Which of 9 crystals of space group P4/mmm that contain nitrogen has a density of states near the Fermi level of 0.415 states/eV per atom, within 0.009 states/eV per atom? To answer this, the density of states near the Fermi level was calculated one candidate at a time using LDA in GPAW 26.7.0. The crystal structures used here had already been relaxed with PBE before these calculations were carried out.

The following table gives the mean atomic mass of each candidate, which was known before the search.

```
candidate	mean atomic mass (u)
CrMoN2	44.0
TiCrN2	32.0
ZrHfN2	74.4
ZrCrN2	42.8
ZrTiN2	41.8
Ti2PN	35.2
HfCrN2	64.6
HfNbN2	74.9
HfTiN2	63.6
```

Since earlier results for crystals of space group P4/mmm that contain nitrogen show that a higher mean atomic mass generally comes with a lower density of states near the Fermi level, this was used as a guide in the search.

The first calculation was done for Ti2PN, and the result is 0.578 states/eV per atom. Because the last result is too high, HfTiN2 was taken next, as its mean atomic mass of 63.6 u is higher, and the calculation gives 0.410 states/eV per atom. Since this result lies within the tolerance, this crystal is the one being looked for, and the search was complete after two runs.